**Locating a specified transverse speed of sound among crystals that contain cadmium**

Target: a transverse speed of sound of 1.823 km/s, within 0.030 km/s, among 10 crystals that contain cadmium. Each candidate is calculated with PET-OMat-S in UPET, one after the other. The known mean atomic mass of the candidates is as follows.

| candidate | structure | mean atomic mass (u) |
|---|---|---|
| Cd6HgTe7 | R3m | 126.3 |
| Cd3CoSe2S2 | Amm2 | 77.3 |
| Zn5Cd2Te6S | R3m | 96.4 |
| CdAg2SiTe4 | Ama2 | 108.3 |
| CdCu3O4 | Pm-3m | 45.9 |
| Cd5HgTe5S | Cm | 119.4 |
| Cd2TeSe | R3m | 107.8 |
| CdPbS2 | C2/m | 95.9 |
| Zn2CdSeS2 | I-4m2 | 64.4 |
| Mg3Zn2Cd5Se4S6 | P1 | 63.7 |

In crystals that contain cadmium, the transverse speed of sound is mostly lower when the mean atomic mass is higher, as earlier results show. The search uses this trend to pick candidates.

Calculation of Cd5HgTe5S comes first and gives 1.512 km/s.

Since the value is below the target, a crystal with a lower mean atomic mass is chosen next. This is CdPbS2, at 95.9 u, and it gives 1.905 km/s.

The linear estimate from the last two results is a mean atomic mass of about 100.8 u. The closest remaining candidate is Zn5Cd2Te6S, with 96.4 u. It gives 1.809 km/s.

The target is met by Zn5Cd2Te6S, at 1.809 km/s, after three runs.